### BP (wurtzite): adjusting pressure to reach a set volume per atom

Runs with LDA in Quantum ESPRESSO search for the pressure that brings the volume per atom of BP (wurtzite) to 11.03 Å³, within 0.03 Å³. Runs are possible only at 0, 2.5, 5, 7.5 and 10 GPa.

A first calculation at 10 GPa returns 10.77 Å³. So far the result is too low, and pressure lowers the volume per atom. That points to 5 GPa, which gives 11.04 Å³. Close enough to 11.03 Å³. The search stops after two runs. For exactly 11.03 Å³, interpolation between runs gives about 5.19 GPa.